Find the pressure at which SnSiO4 (Pmmm) has a minimum direct gap of 4.0 eV, within 0.1 eV. The runs use HSE06@PBE in GPAW. Structures: relaxed with r2SCAN before the calculations reported here. The search is restricted to 0, 5, 10 and 20 GPa, since no other settings can be run.

At 0 GPa, the first run gives 3.7 eV.

Result of the first run: too low, at the end of the range. Hence the search continues on the one remaining side, with 5 GPa, which gives 4.0 eV.

This lies within the tolerance, so the search ends after two runs.